At which share of Sc replaced by In does the volume per atom of ScN (rock salt) reach 11.11 Å³, within 0.07 Å³? Calculations with PET-OMAD-S in UPET 0.3.1 are used to answer this. Calculations are available at 0, 25, 50, 75 and 100 % and at no other settings.

At 100 %, the starting point, the result is 12.58 Å³.

The first run was placed at one end of the range of settings, and its result came out too high. Only settings on one side are left to try, so the search moves to 50 %, which gives 11.92 Å³.

The last step went in the right direction but not far enough, so the next run goes further, to 0 %. It gives 11.14 Å³.

That is close enough to the target of 11.11 Å³, so no further run is needed.